**Screening crystals that contain arsenic for a target maximum zone-centre phonon frequency without LO shift**

Target: a maximum zone-centre phonon frequency without LO shift of 288.87 cm⁻¹, within 8.00 cm⁻¹. Candidates: 13 crystals that contain arsenic. Method: SevenNet-l3i5+D3(BJ) in SevenNet, one candidate at a time. Earlier calculations give the mean nearest-neighbour distance of every candidate. The values are listed below.

| candidate | mean nearest-neighbour distance (Å) |
|---|---|
| Al4SbAs2P (Amm2) | 2.44 |
| Al5SbAs2P2 (Imm2) | 2.43 |
| BaHgAsF (P4/nmm) | 2.75 |
| As2Te2S (R3m) | 2.72 |
| As2S3 (C2/m) | 2.35 |
| Ga3In2As4N (R3m) | 2.35 |
| As2Te2O (R3m) | 2.57 |
| Ga3In2SbAs4 (R3m) | 2.54 |
| CdSiAs2 (I-42d) | 2.43 |
| AlInAs2 (P-4m2) | 2.52 |
| GaInAsP (Pmm2) | 2.45 |
| As2Te2Se (R3m) | 2.77 |
| Al3Ga5As4P4 (Cm) | 2.38 |

The choice follows a trend seen in earlier results for crystals that contain arsenic. When the mean nearest-neighbour distance is larger, the maximum zone-centre phonon frequency without LO shift is mostly lower.

1. Candidate 1 is Al5SbAs2P2, with a result of 414.44 cm⁻¹.
2. Above the target, so we move to a larger mean nearest-neighbour distance. As2Te2S has 2.72 Å and gives 236.25 cm⁻¹.
3. This is too low. So a crystal with a smaller mean nearest-neighbour distance is next: As2Te2O, with 2.57 Å. It gives 289.87 cm⁻¹.

The search is complete. This is the crystal it was looking for.